**Lattice parameter c of CdS (wurtzite) as a function of share of Cd replaced by Hg**

The aim is to find the share of Cd replaced by Hg at which CdS (wurtzite) has a lattice parameter c of 6.9074 Å, within 0.0040 Å. Method: PET-OMat-S in UPET. The search is limited to 0, 33.3, 50, 83.3 and 100 %, as runs at other settings are not possible.

First run: 100 %, result 6.9180 Å. Starting at the extreme setting left a value that is too high. Every remaining setting lies on one side. The next run uses 83.3 % and gives 6.9054 Å. That result is close enough to 6.9074 Å. The search stops after two runs.